**Matching a target transverse speed of sound within crystals that contain indium**

Using SevenNet-l3i5+D3(BJ) in SevenNet, we compute the transverse speed of sound of 9 crystals that contain indium one by one until a candidate reaches 3.383 km/s within 0.080 km/s. All candidates come with a known mean atomic mass, given in the following table.

| candidate | structure | mean atomic mass (u) |
|---|---|---|
| AlGaIn2O6 | Cm | 42.2 |
| ScAl2InO6 | R3 | 31.0 |
| ZnInTlO4 | R3m | 64.1 |
| AlInCu2O4 | Imm2 | 41.6 |
| YSc2In2N5 | C2/m | 47.8 |
| Ga2InN3 | P6_3mc | 49.4 |
| AlIn3Sb2P2 | R3m | 84.6 |
| Al5Ga2InSb4As4 | P1 | 73.5 |
| AlInAs2 | I-42d | 72.9 |

The choice of candidates follows a trend seen in earlier results for crystals that contain indium. In these, a higher mean atomic mass usually comes with a lower transverse speed of sound.

The search begins with YSc2In2N5, which yields 3.900 km/s. A higher mean atomic mass should lower the result, so we calculate ZnInTlO4, with 64.1 u, and find 2.140 km/s. A linear estimate from the last two results places the target near a mean atomic mass of 52.6 u. The nearest remaining candidate, Ga2InN3 with 49.4 u, yields 3.354 km/s. With this result inside the tolerance, the search identifies this crystal and concludes after three runs.